Determination of the strain along [11-20] under uniaxial stress that gives MoP (WC type) a specified Fermi velocity

Calculations with PBE in Elk are used to find the strain along [11-20] under uniaxial stress that brings the Fermi velocity of MoP (WC type) to 5.942 ×10⁵ m/s within 0.010 ×10⁵ m/s. Only the following settings can be evaluated: -0.8, 0, +0.8 and +1.6 %.

At 0 %, the initial run gives 6.044 ×10⁵ m/s. Since the result exceeds the target and the direction is not yet known, a further run is made at +0.8 %, giving 5.949 ×10⁵ m/s. This is within the tolerance of the target, and the search ends.